Problem: at which biaxial strain in the (0001) plane does the maximum zone-centre phonon frequency without LO shift of MoSe2 (P6_3/mmc) reach 342.81 cm⁻¹, within 0.60 cm⁻¹? We answer this with PBE+D3(BJ) calculations in VASP. Calculations are available only at the following settings: -2.4, -1.2, 0, +1.2 and +2.4 %.

The first run, at −1.2 %, gives 352.92 cm⁻¹. The value is too high, but one result does not show the direction. A second run at −2.4 % gives 355.32 cm⁻¹. The value moved away from the target. Going to the other side, to +1.2 %, yields 346.77 cm⁻¹. The linear estimate from the last two runs is about +2.9 %. Taking the nearest setting, +2.4 %, we find 343.05 cm⁻¹. Here the result meets the target within the tolerance, and the search is complete after four runs.